We have 10 crystals of space group P4/mbm. We want one with an electronic permittivity of 6.256, give or take 0.100. Each candidate is calculated in turn with PBEsol in VASP 6.6.1. Earlier calculations give the band gap of each candidate. The table lists these values.

| candidate | band gap (eV) |
|---|---|
| NaNbO3 | 1.7 |
| LiTaO3 | 2.4 |
| NaTaO3 | 2.3 |
| KAlF4 | 7.1 |
| SrZrO3 | 3.2 |
| Sr2ZrHfO6 | 3.8 |
| Cs2ClF | 4.8 |
| Cs2IF | 3.2 |
| SrHfO3 | 3.6 |
| Sr2HfTiO6 | 2.0 |

The trend holds within crystals of space group P4/mbm. Earlier results link a larger band gap to a lower electronic permittivity in most cases. So the band gap guides the choice. We calculate NaTaO3 first. Its electronic permittivity is 5.326. The last result is too low. So the next candidate has a smaller band gap: NaNbO3, at 1.7 eV. It gives 6.264. This crystal is the one sought. The search took two runs.